For AlGa3In2N6 (P31m) we seek the strain along [1-100] under uniaxial stress that brings its volume per atom to 12.797 Å³, allowing a tolerance of 0.020 Å³. The calculations are run with PET-OMat-S+D3(BJ) in UPET 0.3.1. Only the settings -3, -1.5, 0, +1.5 and +3 % can be computed. Intermediate values are not available.

The opening run is made at 0 %, and it returns 12.614 Å³. It is known that stretching a crystal usually gives it more volume. With the present result too low, that points us towards +1.5 %, and the calculation there gives 12.705 Å³. A straight line through the last two runs reaches the target at about +3.0 %. The nearest available setting is +3 %, which gives 12.789 Å³. That result is close enough to the target of 12.797 Å³, and the search ends after three runs.